### The volume per atom of FeNi4Ru3 (R-3m) as a function of pressure

At what pressure would the volume per atom of FeNi4Ru3 (R-3m) reach 11.99 Å³, within 0.02 Å³? Calculations with PBE in GPAW were used to find out. Only a fixed set of settings was available for the simulations: 0, 2.5, 5 and 7.5 GPa.

The search began at 0 GPa, which gave 12.25 Å³.

The value so far was too high. Since pressure lowers the volume per atom, the next run used 5 GPa, which gave 11.99 Å³. This matched 11.99 Å³ closely enough, and the search was complete.